Ionisation energy of films that contain lithium: search for a target value

Which of 11 films that contain lithium has an ionisation energy of 5.594 eV, within 0.200 eV? The ionisation energy is calculated with PBE in GPAW 26.7.0, one candidate at a time. Structures used here come from an earlier relaxation with PBEsol.

Below is the band gap of each candidate, taken from earlier calculations.

```
candidate       crystal structure    film  band gap (eV)
Li3Sb(110)                  Fm-3m   4.6 Å          0.532
LiAlO2(11-20)                R-3m   4.2 Å          2.520
Li2MnO2(0001)               P-3m1  15.7 Å          0.220
LiAuF6(10-10)                 R-3   4.3 Å          0.272
LiNbO3(11-20)                 R-3  10.4 Å          3.738
Li2AgCl3(010)                Immm   7.9 Å          3.000
NaLiCl2(11-20)               R-3m  11.3 Å          4.763
Li3N(10-10)                P6/mmm   9.4 Å          0.894
Li2GeO3(110)               Cmc2_1   9.5 Å          3.567
LiCrPBr(11-20)               P3m1   7.0 Å          0.236
LiAgCl2(11-20)               R-3m   7.4 Å          2.592
```

For films that contain lithium, earlier results link the band gap to the ionisation energy: where the band gap is larger, the ionisation energy is mostly higher. The choice of candidates follows this.

1. The search starts with Li2MnO2(0001), which gives 1.562 eV.
2. The result falls short of the target. LiNbO3(11-20), whose band gap is larger at 3.738 eV, follows and gives 7.062 eV.
3. A linear estimate from the last two results gives a band gap of about 2.799 eV. Of the remaining candidates, Li2AgCl3(010) (3.000 eV) is closest. It yields 5.539 eV.

This is the crystal that was looked for, and the search ends.